Here the question is which of 13 crystals of space group Cm that contain selenium reaches a volume per atom of 15.18 Å³ within 0.70 Å³, answered by calculating one candidate at a time with PBE in VASP. The table that follows gives the mean atomic mass of each candidate, known in advance.

```
candidate     mean atomic mass (u)
Bi6Te8Se                    156.91
Cd4Se3S                      89.83
Be2Se                        32.33
Si3Bi2TeSe2                  98.47
MgSe                         51.64
ScInTeSe                     91.59
Zn4SeO3                      48.56
ZnSe                         72.18
Mg3CdSe4                     62.65
PbSe                        143.09
In5Bi7Te5Se7                134.49
Sn4SeS3                      81.25
Zn5Se2S3                     58.10
```

Among crystals of space group Cm that contain selenium, a higher mean atomic mass has mostly gone with a larger volume per atom in earlier results, and the choice of candidates follows this trend.

The first candidate is Cd4Se3S, with a calculated volume per atom of 28.93 Å³.

Too high. A crystal with a lower mean atomic mass is chosen, Zn4SeO3 (48.56 u), and gives 14.70 Å³.

At 14.70 Å³, Zn4SeO3 meets the target, which completes the search after two runs.